### Adjusting the biaxial strain in the (001) plane to set the in-plane stress of Sr3ZrHf2O9 (P4/mmm)

For Sr3ZrHf2O9 (P4/mmm), the aim was to find the biaxial strain in the (001) plane at which the in-plane stress came to −14.393 GPa, to within 1.000 GPa. This was done by calculations with PBEsol, using the unnamed plane-wave code. No settings other than -3, -1.5, +1.5 and +3 % could be used for the runs.

A first run was made at −1.5 %. It gave −6.545 GPa. So far the result had been too high. It is known that more stretching needs more tensile stress. The search therefore moved to −3 %, and this gave −14.259 GPa. The result was therefore close enough to the target of −14.393 GPa, and no further runs were made.